The question is which of 10 crystals that contain bromine has a minimum direct gap of 0.41 eV, within 0.10 eV. The minimum direct gap is calculated one candidate at a time with PBE in VASP.

For each candidate, the formation energy is already available from earlier calculations. These values are collected in the following table.

```
candidate           formation energy (eV/atom)
CsPbIBr2 (Pmmm)                        -1.2727
Zn2BrN (P3m1)                          -0.1796
Cs2GaTlBr3F3 (R3m)                     -1.6490
Li3Ag2BrCl4 (R3m)                      -1.2804
Cd4PTe2Br (Pmm2)                       -0.4068
KHgBr3 (R3c)                           -1.0244
RbCaIBr2 (Pmma)                        -1.9040
Cs2SeBr6 (Fm-3m)                       -1.0657
MgZnBr4 (Cmmm)                         -1.1749
Na2BrF (P4/mmm)                        -1.9914
```

Earlier results for crystals that contain bromine show that those with a higher formation energy mostly have a smaller minimum direct gap. This trend guides the choice of candidates.

The calculation for Cs2SeBr6 comes first. It yields 2.12 eV.

The target is lower than this result. A candidate with a higher formation energy is therefore chosen. Cd4PTe2Br, at -0.4068 eV/atom, gives 0.31 eV.

This is the crystal that was looked for. No further candidates need to be checked.